A search over crystals that contain palladium for a given maximum atomic spin moment

The task is to pick out, from 14 crystals that contain palladium, a crystal whose maximum atomic spin moment is 3.03 μB within 0.10 μB. Each candidate is calculated in turn with PBEsol, using VASP.

Here is the mean nearest-neighbour distance of each candidate, as known from earlier calculations:

```
candidate     structure  mean nearest-neighbour distance (Å)
Fe2NiPdB2            Cm                                2.109
FeCo2Pd5             Pm                                2.562
VPdPt2Si2Ge2         Pm                                2.464
MnGaPd2         Heusler                                2.640
Co4NiPd3           Amm2                                2.491
FeNi4Pd2Pt         P4mm                                2.504
Co2Ni2PdPt         P3m1                                2.475
FeCo2Ni4Pd        P-4m2                                2.463
CoPdPtW            Pmmm                                2.655
CoPd3Ge2           Amm2                                2.485
SmCdPd            P-62m                                2.891
MnPd5              Cmmm                                2.707
FeCo2Pd3             Cm                                2.537
MnFe11Pd2Pt2       Amm2                                2.534
```

The choice was guided by earlier results for crystals that contain palladium, where those with a larger mean nearest-neighbour distance mostly had a larger maximum atomic spin moment.

Starting with CoPd3Ge2, the result was 1.44 μB. Since the result is below the target, I moved to a larger mean nearest-neighbour distance and took MnPd5 (2.707 Å), which gave 3.82 μB. The linear estimate from the last two results is a mean nearest-neighbour distance of about 2.633 Å. The remaining candidate nearest to that is MnGaPd2, at 2.640 Å, and it gave 3.75 μB. Since the result is above the target, I moved to a smaller mean nearest-neighbour distance and took FeCo2Pd3 (2.537 Å), which gave 2.86 μB. Drawing a straight line through the last two results, the target should lie near a mean nearest-neighbour distance of 2.557 Å. The closest remaining candidate is FeCo2Pd5 (2.562 Å), which gave 3.00 μB. That matches the target of 3.03 μB within the tolerance, so this is the crystal I was looking for. It took five runs to find it.